Target: a maximum zone-centre phonon frequency without LO shift of 719.6 cm⁻¹, within 20.0 cm⁻¹. Candidates: 11 crystals that contain gallium. Method: LDA in GPAW, one candidate per run.

The table lists the known mean atomic mass of each candidate.

```
candidate              mean atomic mass (u)
TaGaNi2 (Heusler)                     92.01
AlGaAu (half-Heusler)                 97.89
LiGa2Pd (Heusler)                     63.20
GaSb (zinc blende)                    95.74
AlGaSbAs (P3m1)                       73.35
NbGaO4 (P2/c)                         37.77
GaTlAsP (Pmm2)                        95.00
ScAlGaN3 (P3m1)                       30.61
GaInSeS (P6_3mc)                      73.89
GaAlP2 (P-4m2)                        39.66
GaInAs2 (R3m)                         83.60
```

Among crystals that contain gallium, earlier results link a higher mean atomic mass to a lower maximum zone-centre phonon frequency without LO shift in most cases. The search uses this.

Candidate one is GaAlP2, at 440.9 cm⁻¹.

Since the result lies below the target, ScAlGaN3 comes next, with a lower mean atomic mass of 30.61 u. Its value is 728.5 cm⁻¹.

This crystal fits the target, and no further candidates are needed.